At which pressure does the effective electron mass of Cs2NaLaCl6 (P4/mmm) reach 1.084 mₑ, within 0.030 mₑ? LDA calculations in CP2K answer this. All structures come from an earlier relaxation with r2SCAN. Calculations are available only at the following settings: 0, 2, 4, 6 and 8 GPa.

The first run, at 0 GPa, gives 1.518 mₑ.

Because the first setting lay at the limit of the range and the value came out too high, only one side is left to search. The run at 4 GPa gives 1.164 mₑ.

The direction was right and the distance too short. At 8 GPa, the value is 0.993 mₑ.

By a linear estimate, the target lies at about 5.9 GPa. The next run uses the nearest available setting, 6 GPa, and gives 1.067 mₑ.

With this value inside the tolerance, the search is complete after four runs.